Dependence of the mean nearest-neighbour distance of HfAl2 (P6_3/mmc) on biaxial strain in the (0001) plane

A search was made for the biaxial strain in the (0001) plane that brought the mean nearest-neighbour distance of HfAl2 (P6_3/mmc) to 2.760 Å, within 0.002 Å, using calculations with PBEsol in GPAW 26.7.0. Only the settings 0, +1, +2 and +3 % were accessible to the calculations.

The initial setting was 0 %, for which 2.735 Å was obtained.

The current value was too low, and because stretching a crystal usually moves its atoms apart, the search turned to the side this implied. At +2 % the result was 2.761 Å. This met the target of 2.760 Å within the tolerance, and no further runs were made.